We want to find the biaxial strain in the (0001) plane at which InBP2 (R3m) has a volume per atom of 17.989 Å³, give or take 0.060 Å³. To get there, we run PBE in VASP 6.6.1. The runs are limited to -2.4, -1.2, 0, +1.2 and +2.4 %, with nothing in between.

Our first run is at +2.4 %, and it comes out at 19.239 Å³.

The value so far is too high, and we know that stretching a crystal usually gives it more volume. That points us to +1.2 %, which gives 18.878 Å³.

From a straight line through the last two runs, the target should be around -1.8 %. We run at -1.2 %, the nearest available setting, and get 18.181 Å³.

A linear estimate based on the last two runs says about -1.9 %. The nearest setting we have is -2.4 %, giving 17.860 Å³.

No available setting hits the target. The results for -2.4 % and -1.2 %, which are next to each other, lie on either side of 17.989 Å³, but both fall outside the tolerance. The closest is -2.4 %, with 17.860 Å³. Linear interpolation between them gives about -1.9 %.

Here is the whole sequence of runs, first to last.

```
strain (%)	volume per atom (Å³)
2.4	19.239
1.2	18.878
-1.2	18.181
-2.4	17.860
```